# Which of the crystals of space group R3m has the wanted minimum optical phonon frequency

This entry searches 14 crystals of space group R3m for one with a minimum optical phonon frequency of 40.65 cm⁻¹, within 5.00 cm⁻¹. Candidates are calculated one by one with PET-OMAD-S in UPET. Known mean atomic mass for each candidate:

| candidate | mean atomic mass (u) |
|---|---|
| In5As3N2 | 83 |
| Ge11Pb3 | 101 |
| Mo2Si5C7 | 30 |
| ZrSiC2 | 36 |
| TaVMo2C4 | 59 |
| TaNb2WGe4 | 105 |
| CdGeAsP | 73 |
| CdPbTeS | 120 |
| MoSiC2 | 37 |
| ZrNbSiC | 56 |
| AlInBi2 | 140 |
| GaBAs2 | 58 |
| CdPb3Se3S | 125 |
| LiAlPBr | 36 |

For crystals of space group R3m, earlier results indicate that the minimum optical phonon frequency is mostly lower where the mean atomic mass is higher. The search uses this to decide which candidate to try. The search starts with TaVMo2C4. The result is 98.98 cm⁻¹. Too high. Next is a crystal with a higher mean atomic mass, Ge11Pb3 at 101 u. Result: 19.11 cm⁻¹. A straight line through the last two results puts the target at a mean atomic mass of about 90 u. Of the candidates left, In5As3N2 comes nearest, with 83 u. It gives 27.42 cm⁻¹. Too low. Next is a crystal with a lower mean atomic mass, CdGeAsP at 73 u. Result: 45.08 cm⁻¹. This is the crystal searched for. The search ends.